The aim is to find the biaxial strain in the (001) plane at which the minimum direct gap of ZrSnSe4 (I-4) reaches 2.257 eV, within 0.004 eV. This is determined by a series of GLLB-SC calculations in GPAW. The calculations were performed on structures that had been relaxed with r2SCAN beforehand. Within this study, a crystal can be evaluated at 0, +1, +2 and +3 % only.

Starting at 0 %, one obtains 2.172 eV. The first run lay at the limit of the available settings, and its value is too low. Of the settings left, +1 % is taken next. The result is 2.207 eV.

Drawing a straight line through the two most recent points, one expects the target at roughly +2.4 %. The run at +2 %, the nearest available setting, gives 2.235 eV. A linear estimate from the two latest runs gives approximately +2.8 %. The nearest available setting is +3 %, where the result is 2.259 eV. The result lies within the tolerance, so the search is concluded.